### Following the density of states near the Fermi level of Li5Al4 (P-3m1) as the thickness of a film with (10-10) faces changes, up to the target value

Here the task is to find which thickness of a film with (10-10) faces gives Li5Al4 (P-3m1) a density of states near the Fermi level of 0.344 states/eV per atom, within 0.005 states/eV per atom, and PBE calculations in SIESTA 5.4.2 do the work. All crystal structures had been relaxed with PBEsol before these calculations were run. Now, runs can be done at 3.8, 7.7, 11.5 and 15.4 Å, but not at any other setting.

Beginning at 11.5 Å, the result is 0.287 states/eV per atom.

We're too low, and we need a second point to see the trend, so we run at 3.8 Å. The result is 0.363 states/eV per atom.

Now we know the target sits between 3.8 Å and 11.5 Å, so we try 7.7 Å, which lies between them, and get 0.344 states/eV per atom.

So we have hit the target of 0.344 states/eV per atom within the tolerance, and it took three runs in total.

Here are all of those runs again, listed in the order we did them.

| thickness (Å) | DOS within 0.2 eV of the Fermi level (states/eV per atom) |
|---|---|
| 11.5 | 0.287 |
| 3.8 | 0.363 |
| 7.7 | 0.344 |